## Which of the crystals that contain oxygen has the wanted minimum direct gap?

Exercise: which of 10 crystals that contain oxygen has a minimum direct gap of 2.7 eV, within 0.1 eV? The minimum direct gap is calculated with PBE+D3(BJ) in Quantum ESPRESSO, one candidate at a time. Before these calculations, the structures had been relaxed with PBEsol.

We start from the mean atomic mass, which is known for all candidates:

| candidate | structure | mean atomic mass (u) |
|---|---|---|
| KBrO3 | R3m | 33.40 |
| Ca2Mg2OF6 | Pmmn | 23.52 |
| RbCdH2I3O | Cc | 74.57 |
| Ba6SiSnO10 | I-42m | 62.82 |
| ZnO | P4_2/mnm | 40.69 |
| SnSiO4 | P2_1 | 35.13 |
| GeO2 | P3_221 | 34.88 |
| Mg5SnO6 | Cm | 28.02 |
| SiGeO4 | P2_1/c | 27.45 |
| K2Si4O9 | P-1 | 22.30 |

Among crystals that contain oxygen, a higher mean atomic mass mostly goes with a smaller minimum direct gap. This is known from earlier results, and it guides our choice.

1. The search begins with Ba6SiSnO10, which gives 1.9 eV.
2. This is too low. So we pick a crystal with a lower mean atomic mass: ZnO, with 40.69 u. It gives 0.9 eV.
3. The value for ZnO went away from the target. The mean atomic mass is clearly not the only factor. The search continues. We are too low. A crystal with a lower mean atomic mass should help. K2Si4O9 has 22.30 u and gives 4.7 eV.
4. Draw a straight line through the last two points. It meets the target near a mean atomic mass of 31.98 u. The closest remaining candidate is KBrO3 (33.40 u). The result is 3.6 eV.
5. The result lies above the target. So we turn to SnSiO4, which has a higher mean atomic mass of 35.13 u. Its value is 2.7 eV.

So this is the crystal we wanted. The search took five runs.